### A search for a given bulk modulus among crystals of space group P-4m2 that contain silver

We search 12 crystals of space group P-4m2 that contain silver for a bulk modulus of 131.7 GPa, within 2.0 GPa, using PET-OMAD-S calculations in UPET 0.3.1, one candidate after another.

From earlier calculations, the volume per atom is already known for each candidate:

```
candidate    volume per atom (Å³)
Mg2AgPdSb2                   21.5
In3AgAs2Se2                  27.8
NaLi2AgS2                    18.1
CuAgI2                       29.9
Al4Cu11Ag                    12.3
Na2InAgP2                    21.0
Mg2Ag2BiSb                   23.4
NaAgHgTe2                    29.7
Mg2AgAuSb2                   22.5
Mg2NiAgSb2                   20.2
YTaGa3Ag3                    17.8
La2ZnAgSb4                   25.2
```

In earlier results for crystals of space group P-4m2 that contain silver, crystals with a larger volume per atom mostly show a lower bulk modulus. That is the rule used here to select candidates.

First, Mg2NiAgSb2 is calculated, giving 71.8 GPa. The result is too low, so the search moves to a smaller volume per atom. For Al4Cu11Ag, with 12.3 Å³, the value is 131.4 GPa. Since the result lies within the tolerance, the search is over and this crystal is the one sought.